Question: at what biaxial strain in the (0001) plane does the minimum optical phonon frequency of C (P6_3/mmc) reach 576 cm⁻¹, within 1 cm⁻¹? I answered this with SCC-DFTB calculations in DFTB+ 25.1. There are no runs outside -2, -1, 0, +1 and +2 %, so intermediate settings cannot be checked.

Starting at 0 % gives 573 cm⁻¹. That is too low, and one run does not show which direction helps, so I ran +2 % as well: 565 cm⁻¹.

Fitting a line through the last two results puts the target near −0.8 %. I ran the nearest setting, −1 %: 576 cm⁻¹. That is within the tolerance of the target, so the search stops here after three runs.